Working out the biaxial strain in the (001) plane needed for a given band gap in ZrHfGe2O8 (P422)

What we set out to find was the biaxial strain in the (001) plane that brought the band gap of ZrHfGe2O8 (P422) to 3.350 eV within 0.020 eV, using PBEsol calculations in Quantum ESPRESSO. Only the settings -2.4, -1.2, 0, +1.2 and +2.4 % are admissible for the calculations.

At +1.2 %, the starting point, the calculation gave 3.579 eV. That was too high, and from one run we could not tell which way to move, so we ran a second one at +2.4 %. It gave 3.337 eV. That fell inside the tolerance, and we were done after two runs.